We searched for the biaxial strain in the (0001) plane at which Zr3Ge3N8 (R3) had a strain normal to the plane of -0.6 %, allowing a deviation of 0.1 %. All runs used PBEsol in VASP. We restricted ourselves to -2, -1, +1 and +2 %, because no calculations could be carried out at any other setting.

We began with a run at -1 %, which gave 0.5 %. We were too high at this stage. Since a crystal that is stretched in a plane usually gets thinner across it, we moved to +1 %, on the side that should correct this. That run gave -0.3 %. A linear estimate from the last two runs put the target near +1.8 %. We used +2 %, the closest setting we could take, and obtained -0.6 %. This was within the tolerance, so the search stopped here.

The table below lists all the runs described above, in the order in which they were made.

```
strain (%)	normal strain (%)
-1	0.5
1	-0.3
2	-0.6
```